Goal: find the pressure at which BaClF (P4/nmm) has an effective hole mass of 1.612 mₑ within 0.010 mₑ, using r2SCAN calculations in VASP. Runs are possible only at 0, 1.5, 3 and 4.5 GPa.

First run: 4.5 GPa, giving 1.376 mₑ. A first run at the outermost setting fell short, giving a value that was too low. Settings on the opposite side are all that remain. At 1.5 GPa, the result is 1.511 mₑ. Drawing a straight line through the last two points puts the target near −0.7 GPa, so 0 GPa comes next and gives 1.605 mₑ. The target of 1.612 mₑ is met within the tolerance, and the search is complete after three runs.